Runs in LAMMPS 22 Jul 2025 with EAM are used to find the pressure at which the minimum optical phonon frequency of Ru (hcp) comes to 150.92 cm⁻¹, to within 0.40 cm⁻¹. The available settings are 0, 1.5, 3 and 4.5 GPa, and no others.

A first run is made at 0 GPa. It gives 159.45 cm⁻¹.

The first run used the setting at one end of the range, and its value was too high. Only settings on one side remain, so 3 GPa is next. It gives 153.04 cm⁻¹.

On a linear estimate the target lies at about 4.0 GPa. The nearest setting that can be used is 4.5 GPa. It gives 150.80 cm⁻¹.

This lies close enough to the target of 150.92 cm⁻¹, and the search stops after three runs.